We look for a crystal with a Young's modulus of 250 GPa, within 6 GPa, among 14 crystals of three elements. Candidates are calculated one at a time with SevenNet-0, using SevenNet 0.13.0.

The following table gives the volume per atom of the candidates, based on earlier calculations.

```
candidate          volume per atom (Å³)
CdSnF4 (R-3m)                      15.2
AlCuSe2 (Pmn2_1)                   22.4
Pd3PtSi8 (Pm-3m)                   16.5
CrMo2N (P6_3/mmc)                  12.2
Al2CuPt (Cm)                       14.3
TiNbSi4 (P2_1/m)                   14.8
Mn2NiIr (C2/m)                     11.6
Bi2SeO6 (Ccce)                     14.4
CoCuAu2 (C2/m)                     15.2
TiAlO3 (R32)                        9.7
Mo2Si3Ge (Amm2)                    14.1
MgCuO2 (P3m1)                      11.9
TiNbSi4 (Amm2)                     14.8
Hg5Te3Se2 (Cm)                     34.5
```

The selection is guided by a trend seen in earlier results for crystals of three elements: a larger volume per atom mostly comes with a lower Young's modulus.

First, CdSnF4 is calculated, giving 45 GPa.

The result is below the target. We therefore move to a crystal with a smaller volume per atom, namely TiAlO3 (9.7 Å³), which gives 249 GPa.

The result lies within the tolerance, which makes this the crystal the search set out to find.